Finding a crystal with a given effective hole mass among crystals that contain indium

Using PBE in CP2K, we calculate the effective hole mass of 11 crystals that contain indium one at a time until we find one that reaches 0.802 mₑ within 0.100 mₑ.

From earlier calculations we already know the band gap of each candidate, as listed in the following table.

```
candidate       structure  band gap (eV)
Al3InSb2As2          Fmm2          0.417
ScInO3               R-3c          1.921
ScGa3In4N8             Pm          0.437
ScInCu2O4           P-31m          1.009
ScInO3                 Cm          2.386
Li2In2SiGe3O12         P1          2.621
Sc2GaInO6           P-6m2          2.151
Cr2InBiO6              R3          0.922
Al4InSb5              R3m          0.639
YScGaInN4            Pmm2          1.583
InBN2               P-4m2          0.674
```

Our choice is guided by earlier results for crystals that contain indium, in which a larger band gap mostly went along with a larger effective hole mass. We start with YScGaInN4, whose effective hole mass comes out as 0.649 mₑ. To raise the result, a candidate with a larger band gap is selected: ScInO3 (R-3c) (1.921 eV), giving 0.794 mₑ. The result lies close enough to the target of 0.802 mₑ, and this crystal is therefore the one sought.